For Ga3AlAs4 (I-42m), the question was at which strain along [100] under uniaxial stress its maximum zone-centre phonon frequency without LO shift would equal 317 cm⁻¹, to within 1 cm⁻¹. Runs with GFN1-xTB in tblite were made to answer it. Runs could be performed only at 0, +1, +2 and +3 %.

At 0 %, the first run gave 323 cm⁻¹. Since the first run was at the limit of the range and gave too high a value, every remaining candidate lay on one side of it. The following run used +2 % and returned 317 cm⁻¹. That value was close enough to 317 cm⁻¹, and no further runs were made. In total the search took two runs.